The biaxial strain in the (001) plane required for a chosen volume per atom in Ga5InN6 (Cm)

Our task is to locate the biaxial strain in the (001) plane that brings the volume per atom of Ga5InN6 (Cm) to 12.500 Å³, within 0.030 Å³, by means of PET-OMat-S calculations in UPET 0.3.1. The admissible settings for a run are -2, -1, 0, +1 and +2 %. No other values can be treated.

The calculation at 0 %, our starting point, gives 12.435 Å³. As the value found so far is too low and stretching a crystal usually gives it more volume, the search continues with +1 %. The result at this setting is 12.597 Å³. The search ends without a suitable setting. The results for 0 % and +1 %, which are adjacent settings, lie on either side of 12.500 Å³, yet neither is within the tolerance. Of the two, 0 % comes closest, giving 12.435 Å³. Interpolating linearly between them, one would reach the target at about +0.4 %.